This report covers a search for the biaxial strain in its plane that gives CoIrCl6 (single layer) a mean nearest-neighbour distance of 2.290 Å within 0.001 Å, based on PBE calculations in GPAW. No settings other than 0, +0.75, +1.5 and +2.25 % can be run.

The initial calculation is made at 0 % and returns 2.284 Å.

Status: the value is too low. It is known that stretching a crystal usually moves its atoms apart. Setting +1.5 % lies on the side this indicates, and its result is 2.296 Å.

A straight line through the last two runs reaches the target at about +0.75 %. The nearest available setting, +0.75 %, gives 2.290 Å.

This agrees with the target within tolerance, which ends the search.

The following table records each of the runs above in the sequence in which they were made.

| strain (%) | mean nearest-neighbour distance (Å) |
|---|---|
| 0 | 2.284 |
| 1.5 | 2.296 |
| 0.75 | 2.290 |